Calculations with PET-OMat-S in UPET show at which pressure the lattice parameter a of Zr3C2 (P6_3/mmc) comes to 3.3227 Å, within 0.0030 Å. We can compute results at 0, 2, 4 and 8 GPa, and at no other setting.

First, a run at 0 GPa. It gives 3.3382 Å. The current result is too high. Because pressure usually shortens the lattice parameters, the search turned to 4 GPa, which gave 3.3083 Å. The last two runs define a straight line. It meets the target near 2.1 GPa. The nearest setting we can use is 2 GPa, which gives 3.3227 Å. The result lies within the tolerance. No further runs are needed.

All runs described above are listed here in order.

```
pressure (GPa)   a (Å)
0               3.3382
4               3.3083
2               3.3227
```